Ge (P6_3/mmc): maximum zone-centre phonon frequency without LO shift controlled by biaxial strain in the (10-10) plane

For Ge (P6_3/mmc), the biaxial strain in the (10-10) plane is sought at which the maximum zone-centre phonon frequency without LO shift comes to 273.98 cm⁻¹ (within 0.70 cm⁻¹). The runs use PBE in CP2K. The accessible settings are limited to 0, +1.2, +2.4 and +3.6 %.

First run: +2.4 %, giving 268.32 cm⁻¹. This is too low, and one run does not show which way to go. A second run at +1.2 % gives 273.85 cm⁻¹. That is within the tolerance. The search stops here, after two runs.